Screening crystals with the cubic perovskite structure for a set value of elastic constant C44

We look for a crystal among 11 crystals with the cubic perovskite structure with an elastic constant C44 of 29.51 GPa, to within 3.00 GPa. Each run covers one candidate, with MACE-MPA-0 in MACE.

Known mean nearest-neighbour distance of the candidates, from earlier calculations:

```
candidate  mean nearest-neighbour distance (Å)
SrHfO3                                    2.24
HfPbO3                                    2.25
CsHgCl3                                   2.93
MgSnO3                                    2.18
CaHfO3                                    2.22
TiInO3                                    2.13
BaRuO3                                    2.20
SrSnO3                                    2.22
YTiO3                                     2.11
SrHfSe3                                   2.81
LaAlO3                                    2.07
```

Earlier results for crystals with the cubic perovskite structure show that those with a larger mean nearest-neighbour distance mostly have a lower elastic constant C44. This guides the choice.

The first candidate is SrHfO3, with an elastic constant C44 of 83.69 GPa. This is too high, so next is a crystal with a larger mean nearest-neighbour distance: SrHfSe3, with 2.81 Å. It gives 19.57 GPa. The value falls short, so we choose a smaller mean nearest-neighbour distance. HfPbO3, with 2.25 Å, gives 73.87 GPa. With all three runs done, the search has not reached its target of 29.51 GPa. The mean nearest-neighbour distance sought should fall between 2.25 Å and 2.81 Å, as the results and the search rule indicate, but the untried candidates all lie outside that range. The closest value, 19.57 GPa, belongs to SrHfSe3.